### Crystals of two elements: selection by effective hole mass

Among 15 crystals of two elements, a crystal with an effective hole mass of 1.885 mₑ, to within 0.100 mₑ, was sought. Candidates were calculated one after another with AM05, using SIESTA 5.4.2. The table below gives the band gap of every candidate, as known from previous calculations.

```
candidate,band gap (eV)
SrTe (rock salt),2.015
HfO2 (rutile),3.832
BaTe (rock salt),2.050
AlSb (wurtzite),1.059
Si5Ge3 (Cm),0.564
AlP (wurtzite),1.893
CaO (rock salt),3.557
AgBr (rock salt),0.878
Li2Se (Pn-3m),2.529
SiC (wurtzite),2.149
KS (P-62m),1.400
TiO2 (C2/m),2.764
Al2O3 (C2/m),4.438
PbS (rock salt),0.424
Li3N (P6/mmm),0.981
```

Earlier results for crystals of two elements showed that those with a larger band gap mostly had a larger effective hole mass, and this guided the choice of candidates.

For SrTe, the first candidate, the calculated effective hole mass was 0.329 mₑ. The value lay below the target, so the search moved to a larger band gap. For HfO2, with 3.832 eV, the calculation gave 1.918 mₑ. The value agreed with the target of 1.885 mₑ, so this crystal was taken as the one sought.